Selecting among crystals that contain oxygen by elastic constant C44

Using PBE in the unnamed code, we calculate the elastic constant C44 of 12 crystals that contain oxygen one by one until a value of 95 GPa, within 4 GPa, is found.

The following table lists the volume per atom of the candidates, taken from earlier calculations.

```
candidate   structure  volume per atom (Å³)
WO3            P6/mmm                 15.29
ScAlGaBiO6         R3                 11.25
Sr2TiNbO6      P4/mmm                 12.84
V2In4O7         P-3m1                 18.37
YCd4AsO4       P4/mmm                 17.40
CuBiO2           P4mm                 15.14
LaYAl2O6        P-3m1                 12.88
AlGaO3            R32                  9.40
OsO3        ReO3 type                 13.27
Sr2MgMoO6       Fm-3m                 12.65
ScAl2GaO6          R3                  9.85
In2CO            P3m1                 17.06
```

Earlier results for crystals that contain oxygen show that those with a larger volume per atom mostly have a lower elastic constant C44. This guides the choice of candidates. We start with Sr2MgMoO6, which gives 83 GPa. The value is too low. We therefore turn to ScAlGaBiO6, whose volume per atom is smaller at 11.25 Å³, and obtain 64 GPa. Contrary to the rule of thumb, ScAlGaBiO6 moved the result away from the target. The volume per atom thus does not determine the outcome alone, and the search goes on. Since the result falls short of the target, the next candidate has a smaller volume per atom. This is AlGaO3 (9.40 Å³), which gives 95 GPa. This crystal is therefore the one sought, found after three runs.